To find the biaxial strain in the (100) plane at which the volume per atom of Zn2CdS3 (Imm2) comes to 21.32 Å³ (within 0.02 Å³), I did a series of PET-OMat-S+D3(BJ) calculations with UPET. For the setting itself, the options are limited to -0.5, 0, +0.5 and +1 %.

Starting at 0 %, the calculation gave 21.19 Å³.

With the current value too low, and given that stretching a crystal usually gives it more volume, the sensible next step was +1 %. It produced 21.43 Å³.

The last two runs, joined by a straight line, point to roughly +0.54 %. I used +0.5 %, the closest available, and it gave 21.31 Å³.

Since that falls inside the tolerance, no further runs were needed. In total it took three runs.